We search 9 crystals with the rock-salt structure for a formation energy of -1.06 eV/atom, within 0.07 eV/atom, running TPSS in VASP for one candidate at a time. Here are the candidates with their known mean atomic masses:

| candidate | mean atomic mass (u) |
|---|---|
| VN | 32.5 |
| BiSb | 165.4 |
| SnS | 75.4 |
| ScN | 29.5 |
| TiN | 30.9 |
| GeSe | 75.8 |
| MoN | 55.0 |
| AlSb | 74.4 |
| ErAs | 121.1 |

Earlier results for crystals with the rock-salt structure show that those with a higher mean atomic mass mostly have a higher formation energy. We use this to guide the choice. First up is TiN, which gives -1.80 eV/atom. The result is below the target, which points to a crystal with a higher mean atomic mass. For AlSb, with a mean atomic mass of 74.4 u, the value obtained is 0.06 eV/atom. Drawing a straight line through the two latest results gives a mean atomic mass of about 48.2 u. We take MoN, at 55.0 u the closest of those left, and get -0.05 eV/atom. That result is too high, so a crystal with a lower mean atomic mass comes next: VN, whose mean atomic mass is 32.5 u. It gives -1.03 eV/atom. That matches the target within the tolerance. This crystal is the one we were looking for.